## Screening of crystals of four elements for a set refractive index

This search looks among 11 crystals of four elements for a refractive index of 2.016, within 0.040, calculating one candidate at a time with PBEsol in VASP 6.6.1.

Earlier calculations give the minimum direct gap for each candidate, as listed below.

| candidate | minimum direct gap (eV) |
|---|---|
| K2ZnC2O6 (R-3m) | 2.9 |
| TiPbBi2O6 (R3) | 2.3 |
| BaSr2Ti3O9 (P4/mmm) | 2.1 |
| NaYSO (Pmm2) | 2.0 |
| LuScAl2O6 (P-6m2) | 2.6 |
| NaAgH2O2 (P2_12_12) | 2.3 |
| CdMoSiO6 (P312) | 2.1 |
| RbHf2InO6 (P4/mmm) | 1.6 |
| K3Mo2BrO7 (P6_3/mmc) | 3.1 |
| ZrHfSi2O8 (P2) | 3.4 |
| AlGa2InP4 (P-4m2) | 1.4 |

Among crystals of four elements, a larger minimum direct gap has mostly gone with a lower refractive index in earlier results. The search uses this as a guide. The search begins with TiPbBi2O6, which gives 2.765. Since the result is too high, ZrHfSi2O8 is chosen for its larger minimum direct gap (3.4 eV). It gives 2.014. Here the result falls within the tolerance, identifying this crystal as the one looked for.